### Which strain along [0001] under uniaxial stress gives Ru (hcp) the mean nearest-neighbour distance we want

What strain along [0001] under uniaxial stress puts the mean nearest-neighbour distance of Ru (hcp) at 2.6695 Å? Within 0.0030 Å is good enough. We try settings one by one with EAM in LAMMPS. The choices are -2, -1, 0, +1 and +2 %. Those are the only settings we can run.

The first run is at 0 %, and it gives 2.6522 Å. Our value is too low. Because stretching a crystal usually moves its atoms apart, the next step is +2 %. It gives 2.6932 Å. A linear estimate from the last two runs says about +0.8 %. Closest available is +1 %. It gives 2.6692 Å. That is within the tolerance. We stop here.